**Screening crystals of two elements by band gap**

One of 11 crystals of two elements is to be found whose band gap is 3.62 eV, to within 0.20 eV. PBEsol calculations in Quantum ESPRESSO 7.5 treat one candidate at a time. The crystal structures were relaxed beforehand with r2SCAN.

Already known for every candidate is its mean atomic mass:

```
candidate	structure	mean atomic mass (u)
SiC	Iba2	20
NbN	WC type	53
K2Te	antifluorite	69
Mo3Ge	Pm-3n	90
PdPt	R-3m	151
SiO2	P6_222	20
NaH	rock salt	12
ZrO2	C2/m	41
V2O5	Cm	26
OsSi	P2_13	109
SiSn	rock salt	73
```

For crystals of two elements, a higher mean atomic mass has mostly gone with a smaller band gap in earlier results, and the choice follows this. The first candidate is PdPt. Its band gap comes out as 0.00 eV. The value falls short of the target, so the choice moves to a lower mean atomic mass. SiSn (73 u) gives 0.00 eV. Since the value is too low, the next candidate has a lower mean atomic mass: NaH, with 12 u. Result: 3.61 eV. This crystal meets the target 3.62 eV, and the search ends.